Which pressure gives NbBi2O6 (Pbca) a density of 9.87 g/cm³, within 0.08 g/cm³, is determined here by calculations with PBEsol in the unnamed plane-wave code. Runs could be performed at 0, 5, 10 and 20 GPa and at no other settings.

At 0 GPa, the first run yields 8.31 g/cm³.

The value so far was too low. Since pressure raises the density, the next run moved to 10 GPa, which gave 9.34 g/cm³.

The last step went the right way but not far enough, so the next run is at 20 GPa, further on. It gives 9.87 g/cm³.

Since this is within the tolerance of the target value, the search was complete after three runs.